The goal is an ionisation energy of 6.21 eV, with a tolerance of 0.09 eV, among 10 films with (11-20) faces that contain phosphorus. We work through them one by one with r2SCAN calculations in GPAW 26.7.0. Each candidate's band gap is already known from earlier calculations, and the table shows them.

| candidate | crystal structure | film | band gap (eV) |
|---|---|---|---|
| Ca2PI(11-20) | R-3m | 8.6 Å | 1.9 |
| CaCuP(11-20) | P6_3/mmc | 8.0 Å | 1.0 |
| AlTlAsP(11-20) | P3m1 | 8.2 Å | 1.2 |
| Ba2PCl(11-20) | R-3m | 6.9 Å | 0.8 |
| AlP(11-20) | wurtzite | 3.9 Å | 2.6 |
| Cd2PI(11-20) | P3m1 | 4.3 Å | 2.5 |
| In3AsPN(11-20) | P3m1 | 7.9 Å | 0.8 |
| Al4PN3(11-20) | P3m1 | 8.2 Å | 1.4 |
| InP(11-20) | wurtzite | 6.3 Å | 1.5 |
| Cd2PCl(11-20) | P3m1 | 4.3 Å | 2.2 |

For films with (11-20) faces that contain phosphorus, the band gap and the ionisation energy have mostly risen together in earlier results: a larger band gap, a higher ionisation energy. That tells us where to look next.

For the first run we take Cd2PCl(11-20) and get 5.83 eV. The result is below the target, so we pick a crystal with a larger band gap, namely Cd2PI(11-20) at 2.5 eV, and get 5.82 eV. The rule of thumb doesn't hold for Cd2PI(11-20): the result got further from the target, so other things matter besides the band gap. Since that's too low, we look for a larger band gap. For AlP(11-20) the band gap is 2.6 eV, and the result is 6.21 eV. That is within the tolerance, so this crystal is the one we were looking for, found after three runs.